SevenNet-l3i5 calculations in SevenNet 0.13.0 are used to find the pressure at which Cd3Hg3Te5S (Pmmm) has a lattice parameter c of 12.7045 Å, to within 0.0200 Å. The available settings are 0, 1.5, 3 and 6 GPa, and no runs can be made at other values.

Run 1 at 6 GPa yields 12.5244 Å. The value so far is too low. Since pressure usually shortens the lattice parameters, the next setting is 1.5 GPa, which gives 12.7998 Å.

Drawing a straight line through the last two results gives about 3.1 GPa. 3 GPa is the nearest setting and yields 12.6984 Å. This meets the target within the tolerance, and no further runs are needed.